## Tuning the volume per atom of NaPd2 (P6_3/mmc) by biaxial strain in the (0001) plane

Problem: find the biaxial strain in the (0001) plane for which the volume per atom of NaPd2 (P6_3/mmc) equals 18.020 Å³ within a tolerance of 0.060 Å³. Calculations use PBE in VASP. Consider only -2.4, -1.2, 0, +1.2 and +2.4 %, since runs at any other setting are not possible here.

The first run, at 0 %, gives 18.314 Å³.

With the value too high, the next setting is chosen on the side indicated by the fact that stretching a crystal usually gives it more volume. This is -2.4 %, and the result is 17.723 Å³.

A linear estimate based on the last two runs gives about -1.2 %. At -1.2 %, the nearest available setting, the result is 18.017 Å³.

The tolerance is satisfied, and the search is complete.